**The search for a given mean nearest-neighbour distance among crystals of space group C2/m**

The question considered here is which of 11 crystals of space group C2/m reaches a mean nearest-neighbour distance of 2.35 Å to within 0.03 Å. Calculations in VASP with PBEsol address it, candidate by candidate. The table below gives the mean atomic mass of the candidates, known before the search begins.

| candidate | mean atomic mass (u) |
|---|---|
| FeCo2Ni | 58 |
| CdBiS2I | 102 |
| Sc3AlN4 | 27 |
| Na4AuBiS4 | 63 |
| NbVGa6 | 70 |
| Nb3Mo4 | 95 |
| Si | 28 |
| Au3Pd2 | 161 |
| Ta2MnSnO8 | 55 |
| LaAl2Cu3O6 | 40 |
| TaGaN2O | 59 |

Among crystals of space group C2/m, a higher mean atomic mass has generally been found to accompany a larger mean nearest-neighbour distance in earlier results. The selection of candidates is guided accordingly. The calculation for CdBiS2I, taken first, gives 2.66 Å. To lower the result, a candidate with a lower mean atomic mass is selected, namely Na4AuBiS4 (63 u). It yields 2.67 Å. With Na4AuBiS4, the result diverged from the target in spite of the rule of thumb, which suggests that more than the mean atomic mass is involved. Since the result exceeds the target, the next candidate is chosen with a lower mean atomic mass. This is Si, with a mean atomic mass of 28 u, and its calculation yields 2.34 Å. This crystal is therefore the one that was sought, and the search ends after three runs.